# Determination of the strain along [1-100] under uniaxial stress at which MgZn5O6 (P3m1) attains a specified transverse strain

The aim is a transverse strain of −1.0 % (tolerance 0.1 %) for MgZn5O6 (P3m1), to be reached by adjusting the strain along [1-100] under uniaxial stress. All runs are carried out with UPET at the PET-OMat-S+D3(BJ) level. The available settings are restricted to -3, -1.5, +1.5 and +3 %.

A first calculation is made at −3 %, with the result 1.1 %. So far the value is too high. It is known that a crystal that is stretched in one direction usually shrinks across it, and the search is therefore moved to −1.5 %, where 0.5 % results.

The change was in the right direction but too small. A run further on, at +1.5 %, gives −0.5 %. A linear estimate from the last two results places the target near +3.0 %. The closest setting available is +3 %, which yields −1.1 %. With this result inside the tolerance, the search is complete after four runs.